Among 10 crystals of space group R3m that contain phosphorus, we seek a mean nearest-neighbour distance of 2.012 Å, allowing a deviation of 0.020 Å. Calculations with GFN1-xTB in tblite 0.8.0 proceed one candidate at a time.

For every candidate the mean atomic mass is already known. The table gives it.

```
candidate    mean atomic mass (u)
Al7AsP6                      32.1
In5AsP4                      77.3
In7Sb2P5                     85.9
Al2AsP                       40.0
B4AsP3                       26.4
Ga7Sb2As2P3                  69.6
Al3Ga4As6P                   60.0
In5SbAs2P2                   90.8
In2AsP                       83.9
Ga2AsP                       61.3
```

For crystals of space group R3m that contain phosphorus, previous results indicate that mean atomic mass and mean nearest-neighbour distance mostly rise together, so that a higher mean atomic mass points to a larger mean nearest-neighbour distance. This serves as a guide in the search.

For Ga2AsP, our first candidate, the calculation yields 2.452 Å. Since the result exceeds the target, the next candidate has a lower mean atomic mass. We take Al7AsP6 (32.1 u) and find 2.399 Å. This result is too high, so we turn to a crystal with a lower mean atomic mass: B4AsP3, whose mean atomic mass is 26.4 u. It gives 1.987 Å. After three runs, the search ends without a match. The results so far, together with the rule that guides the search, place the wanted crystal at a mean atomic mass between 26.4 u and 32.1 u, but none of the untried candidates falls in that range. The closest result belongs to B4AsP3, at 1.987 Å.